Goal: find a crystal among 11 films with (0001) faces that contain oxygen with a surface energy of 2.2 J/m² ± 0.1 J/m². Each candidate gets its own SevenNet-0 run in SevenNet 0.13.0. Here is the mean nearest-neighbour distance for each candidate, taken from earlier calculations.

| candidate | crystal structure | film | mean nearest-neighbour distance (Å) |
|---|---|---|---|
| Ti2O3(0001) | R-3c | 4.6 Å | 1.90 |
| AlGaO3(0001) | R-3 | 4.4 Å | 1.82 |
| Ni2O3(0001) | R-3c | 4.4 Å | 1.86 |
| Ti3Zn2O8(0001) | R-3m | 14.1 Å | 1.96 |
| Al2O3(0001) | R-3c | 4.3 Å | 1.75 |
| LiTaO3(0001) | R-3 | 14.5 Å | 1.96 |
| SiO2(0001) | P3_121 | 9.2 Å | 1.60 |
| Sc2O3(0001) | P-3m1 | 16.7 Å | 2.12 |
| GeO2(0001) | P3_221 | 5.8 Å | 1.71 |
| InCu3O2(0001) | R-3m | 13.0 Å | 1.94 |
| LaOF(0001) | R-3m | 13.4 Å | 2.47 |

Guide for the choice: in earlier results for films with (0001) faces that contain oxygen, those with a larger mean nearest-neighbour distance mostly have a lower surface energy.

Candidate 1 is LiTaO3(0001), with a surface energy of 0.3 J/m².

Too low. Going to a smaller mean nearest-neighbour distance, I picked SiO2(0001) (1.60 Å), which gives 2.2 J/m².

That matches the target of 2.2 J/m², and the search is done after two runs.